We run SIESTA with PBE on WN (P6_3/mmc) and change the strain along [1-100] under uniaxial stress until the volume per atom lands on 10.40 Å³, within 0.01 Å³. The runs are limited to 0, +0.75, +1.5 and +2.25 %, and nothing in between.

At 0 %, our first calculation gives 10.32 Å³.

Right now we are too low. Here the physics helps: stretching a crystal usually gives it more volume. That points us to +1.5 %, which gives 10.40 Å³. Close enough: the result sits within the tolerance, so the search ends here.